The task: among 14 crystals of four elements, find one whose elastic constant C11 is 101.32 GPa, within 9.00 GPa. We run MACE-MPA-0 in MACE for one crystal at a time.

The table below lists the mean nearest-neighbour distance for every candidate, taken from earlier calculations.

\begin{tabular}{lr}
\hline
candidate & mean nearest-neighbour distance (Å) \\
\hline
AlInCO (P6\_3mc) & 2.008 \\
V6Zn2SeC (P4/mmm) & 2.204 \\
Sc2Al5InO12 (R3) & 1.919 \\
GaIn2Sb2As (P3m1) & 2.696 \\
Lu2ScGaS6 (P-6m2) & 2.508 \\
Ba2TaGaO6 (Fm-3m) & 2.196 \\
LuYBiSb (R3m) & 3.083 \\
Ba3Zr2PbO9 (P-3m1) & 2.305 \\
SrHf2SnO6 (P4/mmm) & 2.239 \\
YAlOs3Si (P6\_3/mmc) & 2.606 \\
HfNbPb2O6 (Fm-3m) & 2.226 \\
LiHf2BiO6 (R3) & 2.097 \\
Ba2CeSnO6 (P4/mmm) & 2.304 \\
SrMgTi2O6 (Fm-3m) & 2.109 \\
\hline
\end{tabular}

Earlier results for crystals of four elements link the two properties the opposite way: a larger mean nearest-neighbour distance mostly comes with a lower elastic constant C11. This holds for crystals of four elements, and we use it to guide the choice.

First candidate: LiHf2BiO6. Its elastic constant C11 is 154.03 GPa. The result is too high. We move to a larger mean nearest-neighbour distance and take Ba2CeSnO6 (2.304 Å). It gives 198.77 GPa. The result for Ba2CeSnO6 moved away from the target. That goes against the rule of thumb. So the mean nearest-neighbour distance is not all that counts. The search goes on. We are above the target. So we look for a larger mean nearest-neighbour distance. YAlOs3Si, at 2.606 Å, gives 270.83 GPa. The rule of thumb fails for YAlOs3Si. Its result is further from the target. Other things matter besides the mean nearest-neighbour distance. We go on. We are above the target. So we look for a larger mean nearest-neighbour distance. LuYBiSb, at 3.083 Å, gives 96.98 GPa. This is the crystal we were looking for.